**Matching a wanted effective electron mass within crystals that contain phosphorus**

We are looking among 15 crystals that contain phosphorus for one with an effective electron mass of 0.137 mₑ, give or take 0.020 mₑ. Each candidate is calculated separately with PBE in Quantum ESPRESSO 7.5.

We already have the band gap for all candidates from earlier calculations. Here they are.

| candidate | band gap (eV) |
|---|---|
| Al6GaP7 (R3m) | 1.553 |
| AlGa2TlP4 (Pm) | 0.691 |
| Sn3PO4F3 (R3) | 3.877 |
| PH4F (P6_3mc) | 5.413 |
| Ga3In2As2P3 (Cm) | 0.456 |
| Cd4P6ICl (C2) | 1.082 |
| GaB2P3 (I-4m2) | 0.511 |
| Ga2InAsP2 (Imm2) | 0.464 |
| K2NaGaP2 (Ibam) | 1.310 |
| Al2GaAsP2 (Cm) | 1.573 |
| Ga2InAsP2 (P3m1) | 0.378 |
| BeCdSi2P4 (I-4) | 1.364 |
| Al4As3PO16 (I-4) | 4.328 |
| Ca2SbPO6 (Fm-3m) | 2.048 |
| InBSbP (R3m) | 0.482 |

For crystals that contain phosphorus, earlier results point to a pattern: when the band gap is larger, the effective electron mass is mostly larger as well. We choose candidates with that in mind.

The first candidate is Ga2InAsP2 (Imm2), and its effective electron mass comes out as 0.045 mₑ. The result falls short, so we pick Cd4P6ICl, whose band gap is larger at 1.082 eV. We get 0.317 mₑ. A linear estimate through the last two points suggests a band gap near 0.673 eV. AlGa2TlP4, with 0.691 eV, is the nearest candidate left, and it gives 0.094 mₑ. Look at the interval first. The rule and the results put the wanted band gap between 0.691 eV and 1.082 eV. Then look at what is still untried: none of it lands in that interval. That leaves AlGa2TlP4 as the closest result, at 0.094 mₑ, after three runs.